Choice of strain along [001] under uniaxial stress for a target volume per atom in Ti2Si3Ge (C222)

The strain along [001] under uniaxial stress at which the volume per atom of Ti2Si3Ge (C222) equals 14.59 Å³, to within 0.01 Å³, is found by calculations in VASP with r2SCAN. Runs can be carried out at -0.75, 0, +0.75 and +1.5 % and at no other setting.

The first run, at 0 %, gives 14.45 Å³. With the value too low, the next setting is chosen on the side indicated by physics: stretching a crystal usually gives it more volume. This gives +0.75 %, with the result 14.52 Å³. Fitting a straight line to the last two runs gives roughly +1.50 %. The closest setting is +1.5 %, where the value is 14.60 Å³. The tolerance is met, so no further run is needed.